Finding the pressure that gives Pt (fcc) the wanted mean nearest-neighbour distance

Problem: at which pressure does the mean nearest-neighbour distance of Pt (fcc) reach 2.734 Å, to within 0.002 Å? We answer this with AM05 calculations in Quantum ESPRESSO. Keep in mind that calculations are available only at 0, 5, 10 and 15 GPa, so the answer has to be one of these settings.

We start at 5 GPa and obtain 2.748 Å.
So far the result is too high. Recall that pressure usually brings the atoms closer together. Following that, we try 15 GPa next and obtain 2.722 Å.
A straight line through the last two runs reaches the target at about 10.4 GPa. The nearest available setting is 10 GPa, which gives 2.735 Å.
The result lies within the tolerance, and we are done.